The question is which of 8 crystals with the rutile structure that contain fluorine has a volume per atom of 23.9 Å³, within 0.4 Å³. The volume per atom is calculated for one candidate at a time with PBE in VASP 6.6.1.

The table below lists the mean atomic mass, already known, for each candidate.

```
candidate,mean atomic mass (u)
Li2F,11.0
PbF2,81.7
Hg2F,140.1
CdF2,50.1
WF2,73.9
MgF2,20.8
IrF2,76.7
ZnF2,34.5
```

The choice draws on earlier results for crystals with the rutile structure that contain fluorine: those with a higher mean atomic mass mostly show a larger volume per atom. First in line is CdF2, whose volume per atom is 16.2 Å³. The value lies below the target, so the search turns to a higher mean atomic mass and takes Hg2F, at 140.1 u. This gives 24.0 Å³. That value lies close enough to 23.9 Å³, and this crystal ends the search after two runs.